A Young's modulus of 218.3 GPa, within 8.0 GPa, is the target for a search among 15 crystals of space group P3m1. The calculations use PET-OMat-S+D3(BJ) in UPET, one candidate after another.

From earlier calculations, the candidates have the following values of mean nearest-neighbour distance:

| candidate | mean nearest-neighbour distance (Å) |
|---|---|
| MgSiN2 | 1.784 |
| Ga4Se3S | 2.440 |
| GaIn3S4 | 2.492 |
| Ga4Te3S | 2.526 |
| MgMnTe2 | 2.720 |
| Zn2HgTe3 | 2.668 |
| MgZn2CdSe2S2 | 2.421 |
| HfSeS | 2.582 |
| Al2InP3 | 2.382 |
| CdHgS2 | 2.547 |
| Zn4Te3Se | 2.566 |
| Hf2Se3S | 2.625 |
| Bi2TeSe | 3.016 |
| Si7SnC8 | 1.893 |
| CdPbI4 | 3.121 |

For crystals of space group P3m1, earlier results link a larger mean nearest-neighbour distance to a lower Young's modulus in most cases. The choice of the next candidate follows this trend.

The first candidate is HfSeS, with a Young's modulus of 69.6 GPa. The value is too low. With a smaller mean nearest-neighbour distance of 1.784 Å, MgSiN2 is next and gives 222.0 GPa. Its result meets the target of 218.3 GPa within the tolerance, and the search among the crystals ends.